For BiSbSe3 (single layer) we search for the biaxial strain in its plane that gives a band gap of 0.49 eV within 0.01 eV. Each run is a PBE calculation in FLEUR. Only 0, +1, +2 and +3 % are available as settings for a run.

Our first setting is 0 %. It gives 0.59 eV. With the first run at an end of the range and its value too high, there is just one side left to search. Next in line is +1 %, giving 0.49 eV. The result lies within the tolerance, and we stop the search at this point.